We determine the pressure at which the mean nearest-neighbour distance of Ba2CuS3 (P-6) reaches 2.409 Å to within 0.005 Å, using PBE calculations in VASP. Runs are available exclusively at 0, 1.5, 3 and 6 GPa, and no intermediate settings were examined.

An initial run at 0 GPa yields 2.505 Å. The present value is too high. Because pressure usually brings the atoms closer together, the appropriate next setting is 3 GPa, and this yields 2.451 Å. The last two runs, joined by a straight line, indicate a setting of about 5.3 GPa. The nearest available choice is 6 GPa, returning 2.411 Å. The target is reproduced within the tolerance, and the search terminates at this point.